This search goes through 9 crystals that contain tin to find one with a shear modulus of 17 GPa, within 1 GPa. The shear modulus is calculated with PET-MAD-S 1.6 in UPET 0.3.1, one candidate at a time.

Before we start, let's look at the mean nearest-neighbour distance of each candidate, as found in earlier calculations.

```
candidate           mean nearest-neighbour distance (Å)
Cs2GeSnI6 (P4/mmm)                                 3.25
Cd2SnPb2Se5 (R3m)                                  2.93
Zr2GeSn2C3 (Cmm2)                                  2.26
Si4Ge7Sn3 (R3m)                                    2.47
Hg3SnTe2Se2 (Pmmm)                                 2.96
LiCdPdSn (F-43m)                                   2.83
SiGe3Sn2 (Cmc2_1)                                  2.49
CsSnI2Cl (Pmmm)                                    3.20
Ge2SnN4 (R3m)                                      1.98
```

Since earlier results for crystals that contain tin show that a larger mean nearest-neighbour distance mostly comes with a lower shear modulus, the mean nearest-neighbour distance gives us a hint about where to look.

Starting with Cs2GeSnI6, the calculation yields 9 GPa. That falls short, so the next candidate is CsSnI2Cl, with a smaller mean nearest-neighbour distance of 3.20 Å. Its result is 8 GPa. This time the rule of thumb did not hold: CsSnI2Cl took us further from the target. Clearly the mean nearest-neighbour distance is not the only factor, so we go on. Because the result is too low, we choose Hg3SnTe2Se2, whose mean nearest-neighbour distance of 2.96 Å is smaller. Its result is 17 GPa. Here we have found the crystal we wanted, after three runs.